### Search over share of S replaced by Se for a target maximum zone-centre vibration frequency in ZnS (zinc blende)

Which share of S replaced by Se gives ZnS (zinc blende) a maximum zone-centre vibration frequency of 289.83 cm⁻¹, within 2.00 cm⁻¹? Runs with PBE in VASP are used to find it. Runs are available only at 0, 25, 50, 75 and 100 %.

The first setting is 50 %. It gives 284.48 cm⁻¹. The value falls short of the target. With only one run the direction is unclear. At 75 %, the second run gives 268.80 cm⁻¹. The last step went the wrong way. The next run is at 0 %, on the other side. It gives 309.50 cm⁻¹. A straight line through the last two results meets the target near 36 %. The run at 25 % gives 294.82 cm⁻¹. The result for 25 % lies on one side of 289.83 cm⁻¹, and the result for 50 % lies on the other. No setting lies between 25 % and 50 %. Neither result is close enough. The nearer result belongs to 25 % and is 294.82 cm⁻¹. A linear estimate for the target setting is about 37 %.

Each run described above appears in the table below. The order is the order of computation.

```
share replaced (%)	max. vibration at Γ (cm⁻¹)
50	284.48
75	268.80
0	309.50
25	294.82
```